# Tuning the maximum atomic spin moment of K2ReI6 (Fm-3m) by changing the share of I replaced by Cl

The task: find the share of I replaced by Cl at which K2ReI6 (Fm-3m) has a maximum atomic spin moment of 2.671 μB, give or take 0.004 μB. Calculations with HSE06, run in VASP, will answer it. One detail to keep in mind is that the crystal structures were relaxed with PBE before these calculations were made. For this question, the allowed settings are 0, 33.3, 50, 83.3 and 100 %. A run at any other setting is not possible.

Starting at 83.3 %, the result is 2.647 μB. Since the result is too low and a single run cannot show the direction, we try 33.3 % next, which gives 2.686 μB. From the last two runs, a linear estimate puts the target at roughly 53 %. We take 50 %, the nearest available setting, and obtain 2.671 μB. Here the result matches the target of 2.671 μB within the tolerance, and the search ends.